Among 8 crystals of the Cu3Au type that contain cobalt, the search looks for a Young's modulus of 389 GPa, allowing 10 GPa. Each candidate is calculated separately with PBEsol in the unnamed code.

From earlier calculations, the formation energy is known for each candidate. The values are:

| candidate | formation energy (eV/atom) |
|---|---|
| Co3Pt | -0.0396 |
| TaCo3 | -0.2757 |
| MnCo3 | 0.0151 |
| CoAg3 | 0.3891 |
| CoPt3 | -0.0522 |
| CoAu3 | 0.2545 |
| CoCu3 | 0.1869 |
| Co3Rh | 0.0691 |

Previous results on crystals of the Cu3Au type that contain cobalt indicate that the Young's modulus is mostly lower when the formation energy is higher. This trend directs the search. First, CoAu3 is calculated. Result: 33 GPa. The result falls short of the target. Next comes TaCo3, whose formation energy is lower at -0.2757 eV/atom. Result: 383 GPa. The crystal meets the criterion, so no further candidate is needed. Total: two runs.